Goal: the biaxial strain in the (001) plane at which the volume per atom of Ca2Ti2MnO8 (C2/m) reaches 12.09 Å³, within 0.02 Å³. Calculations with PBEsol in VASP answer this. At present, runs can be done only at -1, 0, +1 and +2 %.

Run 1 at 0 % gives 11.85 Å³.
It is known that stretching a crystal usually gives it more volume. With the value too low, the next setting is +1 %, and it gives 11.97 Å³.
A linear estimate from the last two runs puts the target near +2.0 %. We run at +2 %, the closest available setting, and get 12.09 Å³.
That lies within tolerance of the target of 12.09 Å³. The search ends after three runs.